The goal is a mean nearest-neighbour distance of 1.832 Å for KAlSiO4 (P6_3), with a tolerance of 0.001 Å. We vary the biaxial strain in the (11-20) plane and calculate each case with PBEsol in VASP. The available settings are limited to -3, -2, -1 and 0 %. Other settings cannot be computed.

At −2 %, the starting point, the value comes out as 1.817 Å. Here the result is too low. Since stretching a crystal usually moves its atoms apart, we can tell where to look rather than guess. The next run uses −1 %, and it yields 1.825 Å. Following the straight line through the last two runs leads to about −0.1 %. So the next run is at 0 %, which yields 1.832 Å. That value is near enough to the target, so we stop after three runs.